### Which crystal fits? A target maximum lasting d-shell moment among crystals that contain palladium

This search covers 17 crystals that contain palladium. The goal is a maximum lasting d-shell moment of 3.93 μB, within 0.20 μB. Candidates are calculated one at a time with PBEsol+DMFT in w2dynamics. The crystal structures were relaxed beforehand with r2SCAN. The calculations assume a paramagnet at 600 K. The table below lists the maximum instantaneous d-shell moment of each candidate from earlier calculations.

| candidate | max. instantaneous moment of a d shell (μB) |
|---|---|
| AgPd (R-3m) | 0.608 |
| VPd2 (Immm) | 2.100 |
| AlCuPd2 (Heusler) | 0.661 |
| Fe2PdPt5 (I4/mmm) | 3.059 |
| ZrPdSn (half-Heusler) | 0.805 |
| PdPt3 (I4/mmm) | 0.788 |
| PdTe (NiAs type) | 0.747 |
| PdRuO2 (R-3m) | 1.502 |
| Au3Pd (I4/mmm) | 0.622 |
| Co3CuPd4O8 (R-3m) | 1.824 |
| NbPd (P4/nmm) | 1.760 |
| MnPd2Sn (Heusler) | 4.029 |
| Ti2Pd3MoGe3 (Amm2) | 1.843 |
| CrPd3Pt (Cm) | 4.132 |
| Ti2Pd3WGe3 (Amm2) | 1.659 |
| NiPdSi4 (P4/mmm) | 0.980 |
| BaPdO3 (P6_3/mmc) | 1.109 |

For crystals that contain palladium, earlier results link two properties. A larger maximum instantaneous d-shell moment mostly comes with a larger maximum lasting d-shell moment. We pick candidates with this in mind.

We begin with VPd2, which gives 0.64 μB.

The result is below the target. The next candidate should have a larger maximum instantaneous d-shell moment. We take CrPd3Pt, whose maximum instantaneous d-shell moment is 4.132 μB. It gives 3.98 μB.

The value agrees with 3.93 μB within the tolerance. So this crystal is the one we wanted.